It was to be determined at which biaxial strain in the (0001) plane the maximum atomic spin moment of Fe2Ni (CdI2 type) comes to 2.577 μB within 0.008 μB. Calculations were performed with VASP at the PBE level. The accessible settings are restricted to -2, -1, 0, +1 and +2 %, and no runs are possible at any other value.

The search was started at −1 %. The result was 2.481 μB.

With the value below the target and only one run available, a second point was required. At −2 %, 2.447 μB was obtained.

A linear estimate from the two most recent runs gives about +1.8 %. Since +2 % is the nearest available setting, it was used. The result was 2.612 μB.

Drawing a straight line through the last two points yields about +1.2 % for the target. The next run was therefore performed at +1 %, giving 2.572 μB.

The tolerance is met, and the search is concluded with four runs in total.